## A search through crystals of space group P-43m for a specific isotopically pure lattice thermal conductivity at 300 K

The question is which of 11 crystals of space group P-43m has an isotopically pure lattice thermal conductivity at 300 K of 45.51 W/(m K), within 2.00 W/(m K). The isotopically pure lattice thermal conductivity at 300 K is calculated with PET-OMAD-S in UPET, one candidate at a time.

Earlier calculations give the following Debye temperatures for the candidates:

```
candidate  elastic Debye temperature (K)
Cd4Te3S                           157.15
Al3InP4                           416.85
Al3BAs4                           395.58
AlIn3P4                           314.68
Be4TeS3                           517.17
Ga3InP4                           357.21
Zn3CdS4                           309.72
AlB3N4                           1401.52
ScB3N4                           1019.10
Cd4Se3S                           181.79
Mg3BeSe4                          281.14
```

A rule of thumb from earlier work on crystals of space group P-43m: where the Debye temperature is higher, the isotopically pure lattice thermal conductivity at 300 K is mostly higher. This guides the choice here.

First up is Zn3CdS4, with an isotopically pure lattice thermal conductivity at 300 K of 17.14 W/(m K). The result is below the target, so I moved to a crystal with a higher Debye temperature, namely Be4TeS3 (517.17 K). That gives 53.41 W/(m K). A linear estimate from the last two results suggests a Debye temperature of about 471.99 K. Among those left, Al3InP4 is closest with 416.85 K. Its result is 26.20 W/(m K). Here is where things stand after three runs: no match. The rule we searched by, together with what the runs gave, puts the Debye temperature of the wanted crystal somewhere from 416.85 K to 517.17 K. None of the remaining untried candidates sits in that range. Of everything computed, Be4TeS3 came nearest, with 53.41 W/(m K).